The question is this. At which biaxial strain in the (001) plane does the in-plane stress of Ti2CdPb (Pmmm) reach 1.419 GPa, within 0.300 GPa? Calculations with WC in SIESTA 5.4.2 will answer it. Calculations are available only at the following settings: -1.5, -0.75, +0.75 and +1.5 %.

We begin at +1.5 %. The result is 2.636 GPa. The current value is too high. We recall that more stretching needs more tensile stress. This points to +0.75 % as the next setting, and the calculation gives 1.243 GPa. The result is close enough to 1.419 GPa. The search is complete after two runs. By interpolation, the setting for exactly 1.419 GPa is about +0.845 %.